At which pressure does the volume per atom of Si2N2O (Cmc2_1) reach 10.9 Å³? A deviation of 0.1 Å³ is allowed. The runs use PET-OMAD-S in UPET. The settings at which a calculation may be performed are restricted to 0, 5, 10 and 15 GPa.

At 0 GPa, the first run yields 12.0 Å³. So far the result was too high. It is known that pressure lowers the volume per atom. That pointed to 10 GPa as the next setting. The run gave 10.8 Å³.

This is within the tolerance. The search ends here. For exactly 10.9 Å³, interpolation between the runs gives about 9.17 GPa.